Finding the strain along [010] under uniaxial stress that gives Co3NiRuSi10 (Cm) a chosen volume per atom

The goal is to find the strain along [010] under uniaxial stress that gives Co3NiRuSi10 (Cm) a volume per atom of 13.047 Å³, within 0.008 Å³. Calculations with PBEsol in the unnamed code are used for this. Results can be computed for -2, -1, 0, +1 and +2 %, but not for any other setting.

A first run is made at 0 %. It gives 13.010 Å³. So far the result is too low. Since stretching a crystal usually gives it more volume, the next setting should be +1 %. The run with +1 % gives 13.051 Å³. This value is close enough to 13.047 Å³. No further runs are needed. An interpolation between the runs gives about +0.90 % for exactly 13.047 Å³.